The transverse speed of sound we want: a search through crystals of four elements

The question is which of 13 crystals of four elements has a transverse speed of sound of 3.785 km/s, within 0.070 km/s. I calculate the transverse speed of sound with MACE-MPA-0 in MACE 0.3.16, one candidate at a time. I start from the known mean atomic mass of the candidates, listed here.

| candidate | structure | mean atomic mass (u) |
|---|---|---|
| TiNb2CN2 | I4/mmm | 45.6 |
| Nb2VCN2 | P-6m2 | 46.1 |
| Al3NiCuRu | Amm2 | 50.7 |
| Mg6TeSe3S2 | P3m1 | 47.9 |
| GaIn2AsP2 | P3m1 | 72.7 |
| Ni2Pd2SiGe3 | Pm | 72.0 |
| Sr2ZrHfO6 | C2/m | 54.1 |
| YSc2Al2P5 | R3m | 38.8 |
| Li2TaAsO6 | R-3 | 36.6 |
| GaIn5As5P | Cm | 87.5 |
| ScInSi2O7 | C2/c | 29.8 |
| MgZn4CdO6 | Cm | 41.2 |
| HfPtSe2S2 | Imm2 | 99.3 |

Among crystals of four elements, a higher mean atomic mass mostly goes with a lower transverse speed of sound, according to earlier results. That guides which candidate I try. My first calculation is for Li2TaAsO6 and gives 4.194 km/s. The value is too high. Next is Nb2VCN2, with a higher mean atomic mass of 46.1 u, and it gives 3.767 km/s. This lies within the tolerance, so the search ends with this crystal after two runs.